## Target formation energy in crystals that contain gallium

Which of 13 crystals that contain gallium has a formation energy of -0.6614 eV/atom, within 0.0800 eV/atom? We calculate the formation energy for one candidate at a time with MACE-MPA-0 in MACE 0.3.16.

Below is the volume per atom for each candidate. These values come from earlier calculations.

| candidate | structure | volume per atom (Å³) |
|---|---|---|
| ScAlGa2N4 | P2/m | 9.92 |
| Ga2Cd3Pt3 | Pmm2 | 18.45 |
| AlGaCd3SnO8 | Cm | 13.03 |
| Ga2RhRu | Heusler | 13.93 |
| GaIn4Sb5 | R3m | 34.85 |
| Ga5InAs6 | Cm | 24.67 |
| CsGaSeO | Pmm2 | 26.18 |
| GaIn10Sn | C2 | 26.70 |
| Ti6AlGaC2 | P4/mmm | 14.22 |
| MgSc2Ga2CdO8 | Pm | 12.18 |
| TiMnGa2 | Pmmm | 14.77 |
| Al2GaInO6 | P-6m2 | 11.22 |
| MgGa2P2 | R-3m | 19.79 |

Among crystals that contain gallium, a larger volume per atom mostly goes with a higher formation energy. Earlier results show this, and the search uses it. The first candidate is Ga2Cd3Pt3. Its formation energy comes out as -0.2570 eV/atom. Too high. We pick a candidate with a smaller volume per atom, TiMnGa2 (14.77 Å³). The result is -0.3126 eV/atom. This is too high. So a crystal with a smaller volume per atom is next: Al2GaInO6, with 11.22 Å³. It gives -2.1459 eV/atom. By a straight line through the last two points, the target lies at a volume per atom near 14.09 Å³. We pick Ti6AlGaC2, with 14.22 Å³. It gives -0.6358 eV/atom. The search is complete. This is the crystal it was looking for.